Matching a required maximum zone-centre phonon frequency without LO shift across crystals that contain gallium

Which of the 9 crystals that contain gallium has a maximum zone-centre phonon frequency without LO shift of 323.99 cm⁻¹, within 7.00 cm⁻¹? To answer this, candidates were calculated one after another with PBE+D3 in VASP. The volume per atom of each candidate, as obtained in earlier calculations, appears in the table below.

| candidate | structure | volume per atom (Å³) |
|---|---|---|
| CaLiGaAs2 | P3m1 | 21.090 |
| GaSb | zinc blende | 29.378 |
| GaP | zinc blende | 20.464 |
| GaInSe2 | P6_3mc | 27.501 |
| GaInCu2O4 | P-3m1 | 12.620 |
| GaInS2 | P6_3mc | 24.250 |
| GaAlAs2 | P-4m2 | 23.200 |
| GaAlP2 | P-4m2 | 20.505 |
| GaSe | P-6m2 | 25.033 |

Earlier data for crystals that contain gallium suggest that the volume per atom and the maximum zone-centre phonon frequency without LO shift vary in opposite directions: where the volume per atom is larger, the maximum zone-centre phonon frequency without LO shift is mostly lower. The choice of candidates followed this pattern.

1. We began with CaLiGaAs2, for which the maximum zone-centre phonon frequency without LO shift was calculated to be 371.98 cm⁻¹.
2. The result lies above the target. The next candidate, GaAlAs2, has a larger volume per atom (23.200 Å³) and gave 364.83 cm⁻¹.
3. To lower the value, a candidate with a larger volume per atom was selected. GaInS2, with 24.250 Å³, gave 319.93 cm⁻¹.

This crystal thus satisfies the target of 323.99 cm⁻¹ and concludes the search.